**Search among films with (11-20) faces for a given electron affinity**

Among 13 films with (11-20) faces, one is sought whose electron affinity lies within 0.20 eV of 2.41 eV. The electron affinity is obtained candidate by candidate from WC calculations in SIESTA. Structural relaxation had been carried out earlier with PBE. Earlier calculations give the band gap of every candidate, as set out in the following table.

```
candidate          crystal structure             film  band gap (eV)
InCuSeS(11-20)                  P3m1            6.0 Å            0.5
MgCd2Te2Se(11-20)               P3m1            9.1 Å            1.8
LaYO3(11-20)                    P3m1            7.6 Å            3.4
KCaCO3F(11-20)                 P-6m2            5.2 Å            4.4
GaAlP2(11-20)                    R3m            7.8 Å            1.3
Sn2Pb3SeS4(11-20)                R3m            8.5 Å            1.1
ZnGeAsP(11-20)                   R3m            8.0 Å            0.2
ZnCdTe2(11-20)                  P3m1            9.0 Å            1.9
Si5Ge(11-20)                    P3m1  7.8 Å, H-capped            1.2
HgSnCO(11-20)                    R3m           14.5 Å            0.2
Ca2ClF3(11-20)                   R3m            7.8 Å            5.5
SiGe3Sn2(11-20)                 P3m1  8.5 Å, H-capped            0.8
MgZn2HgO4(11-20)                P3m1            6.7 Å            1.1
```

For films with (11-20) faces, earlier calculations indicate that the electron affinity is mostly smaller where the band gap is larger. The selection of candidates follows this trend.

1. For InCuSeS(11-20), the first candidate, the electron affinity comes out at 4.63 eV.
2. The result exceeds the target. The next candidate is therefore LaYO3(11-20), whose band gap is larger at 3.4 eV, and it yields 0.66 eV.
3. A straight line through the last two results puts the target at a band gap of about 2.1 eV. Of the candidates left, ZnCdTe2(11-20) comes nearest (1.9 eV), and it gives 3.63 eV.

Outcome: no match found. The results gathered, taken together with the rule that steered the search, place the band gap of the wanted crystal between 1.9 eV and 3.4 eV. No remaining candidate has a band gap in that interval. Closest result: ZnCdTe2(11-20), with 3.63 eV.